## Biaxial strain in the (001) plane required for a target density of ErYV2O8 (I-4)

Target: a density of 5.723 g/cm³ for ErYV2O8 (I-4), within 0.010 g/cm³, set by biaxial strain in the (001) plane. Runs use PBEsol in VASP. Runs can be performed at -1.5, 0, +1.5 and +3 % and at no other setting.

A first run at -1.5 % yields 5.912 g/cm³. With the value too high and given that stretching a crystal usually lowers its density, the next run uses 0 %. It gives 5.818 g/cm³. A linear estimate from the last two runs puts the target near +1.5 %. The closest setting available is +1.5 %, which gives 5.724 g/cm³. The target 5.723 g/cm³ is met within the tolerance, which ends the search after three runs.

The runs above are tabulated in the order made.

<table>
<tr><th>strain (%)</th><th>density (g/cm³)</th></tr>
<tr><td>-1.5</td><td>5.912</td></tr>
<tr><td>0</td><td>5.818</td></tr>
<tr><td>1.5</td><td>5.724</td></tr>
</table>